## Finding the biaxial strain in the (001) plane at which PbTiO3 (P4mm) reaches a target minimum direct gap

This search varies the biaxial strain in the (001) plane for PbTiO3 (P4mm) until its minimum direct gap comes within 0.02 eV of 3.74 eV. Each run uses G0W0@PBE in VASP 6.6.1. These calculations use structures relaxed earlier with PBEsol. Runs are possible only at 0, +0.8, +1.6 and +2.4 %.

At 0 %, the first result is 3.90 eV. The first run sits at an end of the available range, and its value is too high. This leaves settings on one side only. The next run uses +0.8 % and gives 3.74 eV. That is within the tolerance. The search ends after two runs.